Out of 13 crystals that contain silicon, we wanted the one whose minimum direct gap is 5.1 eV, give or take 0.2 eV. Each candidate was calculated in turn with r2SCAN, using Quantum ESPRESSO 7.5. The structures were not relaxed with the same method. That step had been done with PBEsol beforehand. Before starting, we already had the mean atomic mass for all candidates, given in the following table.

| candidate | structure | mean atomic mass (u) |
|---|---|---|
| Sc2ZnSiO6 | P2_1/c | 27.9 |
| ZnSiS3 | Cc | 37.9 |
| HfSiO4 | Cmmm | 45.1 |
| BaSi2 | Pnma | 64.5 |
| SiO2 | P1 | 20.0 |
| Mg2Si | antifluorite | 25.6 |
| ZnSiN2 | P3m1 | 30.4 |
| VCoSi | half-Heusler | 46.0 |
| Si2CO6 | C2 | 18.2 |
| SrSi2 | Pnma | 47.9 |
| SiO2 | fluorite | 20.0 |
| ZnSiO3 | Cm | 28.3 |
| SiO2 | P6_222 | 20.0 |

Among crystals that contain silicon, a higher mean atomic mass has mostly gone with a smaller minimum direct gap in earlier results. I used that to guide the choice.

For the first run I took HfSiO4, and the result is 2.2 eV. That is too low, so the next candidate should have a lower mean atomic mass: Sc2ZnSiO6, with a mean atomic mass of 27.9 u. It gives 5.1 eV. This is close enough to the target of 5.1 eV, so the search ends here, after two runs.